The minimum direct gap of GaAgH4O4 (P2/m) as a function of pressure

At which pressure does the minimum direct gap of GaAgH4O4 (P2/m) reach 1.184 eV, within 0.006 eV? We answered this with calculations using PBE+D3(BJ) in VASP 6.6.1. Calculations are available only at 0, 1, 2 and 3 GPa, so the answer is limited to these settings.

A first calculation at 0 GPa yields 1.056 eV. With the first run at an extreme setting giving too low a value, there was only one way to go, and 1 GPa was run next, giving 1.101 eV.

The last two runs, joined by a straight line, suggest roughly 2.8 GPa, and the nearest setting we could use, 3 GPa, yields 1.186 eV. The target, 1.184 eV, is thus reached within the tolerance after three runs, and the search ends.